The runs below seek the share of Bi replaced by Sb at which Bi2Te3 (C2/m) has a lattice parameter c of 10.407 Å, within 0.010 Å. All of them were carried out with LDA in CP2K 2026.2. The settings available for runs are 0, 25, 50, 75 and 100 %, and each run uses exactly one of them.

The first run, at 50 %, gives 10.454 Å. The result is too high, but one run cannot show which way the setting should change, so the next calculation is done at 75 %. It gives 10.433 Å. Since the last change helped but did not go far enough, the next calculation is placed at 100 %, beyond the previous setting. It gives 10.373 Å. No available setting gives a result within the tolerance of the target. The two neighbouring settings 75 % and 100 % bracket 10.407 Å, and the closer of them, 75 %, gives 10.433 Å. A straight line between their results would reach the target at about 86 %.

The table below lists every run described above in the order in which it was carried out.

| share replaced (%) | c (Å) |
|---|---|
| 50 | 10.454 |
| 75 | 10.433 |
| 100 | 10.373 |